Search for the share of V replaced by Ta that brings the volume per atom of V3MoO8 (Cm) to 13.407 Å³, within 0.070 Å³. The values are calculated with SevenNet-0 in SevenNet. Only the following settings are available: 0, 33.3, 66.7 and 100 %.

A first calculation at 100 % yields 14.142 Å³. A value that is too high at an end setting leaves one direction open. The search takes that direction. 33.3 % gives 13.374 Å³. The tolerance is met. The search stops here. By interpolation, the value would be exactly 13.407 Å³ at about 36.2 %.